Search of films with (100) faces for a given ionisation energy

Target: an ionisation energy of 5.0 eV within 0.1 eV, among 15 films with (100) faces. Each candidate is calculated in turn with PBE in VASP. Values of band gap for the candidates, taken from earlier calculations:

```
candidate            crystal structure                    film  band gap (eV)
TiBrCl(100)                     P4/nmm                   9.2 Å            0.3
SiGe2(100)                      Pmn2_1         4.0 Å, H-capped            2.0
Na2LiCo3O6(100)                   C2/m                  18.9 Å            0.6
Sc2GeTe4(100)                    I-4m2                   5.9 Å            0.8
Si3Ge(100)                          C2         6.8 Å, H-capped            0.6
GeSe2(100)                        Fdd2                   9.8 Å            1.2
RbCuTe(100)                     P4/nmm                   4.7 Å            0.5
MgHg2Te2Se(100)                  I-4m2                   6.9 Å            0.8
ZrHfS4(100)                      I-4m2                   5.1 Å            1.3
Cs2CdCl4(100)                   I4/mmm                  10.8 Å            3.2
Sr3Cd3Ge3Te8S4(100)                  –  13 Å, S at the surface            0.8
Pb5Te4Se(100)                     C2/m                   6.6 Å            0.7
CdSb2(100)                      Pna2_1                  11.3 Å            0.8
Al2GaAsN2(100)                    P2_1                   5.2 Å            1.5
AlGaS3(100)                       C2/m                  22.7 Å            1.4
```

The choice is guided by earlier results for films with (100) faces: where the band gap is larger, the ionisation energy is mostly higher as well.

The search starts with ZrHfS4(100), whose ionisation energy comes out as 6.3 eV. Since the value is too high, the search moves to a smaller band gap: RbCuTe(100) (0.5 eV), giving 2.3 eV. Since the value is too low, the search moves to a larger band gap: GeSe2(100) (1.2 eV), giving 5.5 eV. To bring the value down, Sc2GeTe4(100) with a smaller band gap (0.8 eV) is calculated next: 5.0 eV. The result is within the tolerance, and this crystal is the one sought.